For B2SbAs (P-4m2), we vary the biaxial strain in the (001) plane until the band gap matches 0.23 eV within 0.03 eV. All runs use PBEsol in VASP 6.6.1. The available settings are limited to 0, +1.2, +2.4 and +3.6 %.

The first run, at +2.4 %, gives 0.44 eV.

The result lies above the target, so we probe +1.2 % to see which way the value moves. This run gives 0.66 eV.

A linear estimate from the last two runs places the target near +3.5 %. We run the closest available setting, +3.6 %, and obtain 0.23 eV.

The search therefore ends after three runs, since the result falls within the tolerance.